### Searching crystals that contain sulfur for a target density

Goal: among 11 crystals that contain sulfur, one with a density of 5.003 g/cm³, within 0.070 g/cm³. The density is calculated per candidate with PBE+D3 in GPAW.

Each candidate's mean atomic mass is already available. The table lists it.

| candidate | mean atomic mass (u) |
|---|---|
| CdZnS2 (P-4m2) | 60 |
| ZnCdSeS (Pmm2) | 72 |
| SnS2 (Fd-3m) | 61 |
| Cd2TeS (R3m) | 96 |
| CdS (NiAs type) | 72 |
| In2SeS (P-3m1) | 85 |
| Cd4Se3S (P-43m) | 90 |
| AlInS3 (R32) | 48 |
| ZnHgS2 (P-4m2) | 83 |
| GeSeS (C2/m) | 61 |
| MgZn3Se2S2 (P3m1) | 55 |

For crystals that contain sulfur, earlier results link a higher mean atomic mass to a higher density in most cases. The choice of candidates follows this rule.

1. For ZnHgS2, the first candidate, the calculation gives 6.104 g/cm³.
2. The result exceeds the target. We pick a crystal with a lower mean atomic mass, CdZnS2 at 60 u, and obtain 4.547 g/cm³.
3. The result falls short of the target. We pick a crystal with a higher mean atomic mass, ZnCdSeS at 72 u, and obtain 5.059 g/cm³.

The result matches the target of 5.003 g/cm³, so this is the crystal sought. The search ends after three runs.